## Tuning the density of Ge3N4 (P6_3/m) by biaxial strain in the (0001) plane

We search for the biaxial strain in the (0001) plane that brings the density of Ge3N4 (P6_3/m) to 5.011 g/cm³, with a tolerance of 0.008 g/cm³. Each run uses PBE in GPAW 26.7.0. The calculations can be set up for the following settings and no others: -1, -0.5, 0, +0.5 and +1 %.

We start at 0 % and obtain 5.054 g/cm³. It is known that stretching a crystal usually lowers its density. The value so far is too high, so the next run uses +1 %, with a result of 4.976 g/cm³. From the last two runs, a linear estimate gives roughly +0.55 %. The nearest setting is +0.5 %, with a result of 5.015 g/cm³. The result lies within the tolerance, and the target of 5.011 g/cm³ is met after three runs.